This entry tracks a search for the biaxial strain in the (100) plane that brings the longitudinal speed of sound of MgZnO2 (P-4m2) to 6.64 km/s, within 0.01 km/s, using PBEsol calculations in Quantum ESPRESSO. Bear in mind that we can only look at -1.6, -0.8, 0, +0.8 and +1.6 %, since those are the settings for which runs can be done here.

The search begins at -0.8 %, which gives 6.67 km/s. That is too high, and one run alone does not show which way to move, so a second run was made at -1.6 %. It gives 6.69 km/s. The last step went the wrong way, so the next run is at 0 %, on the other side. It gives 6.64 km/s. The search is finished: the result lies within the tolerance, reached in three runs.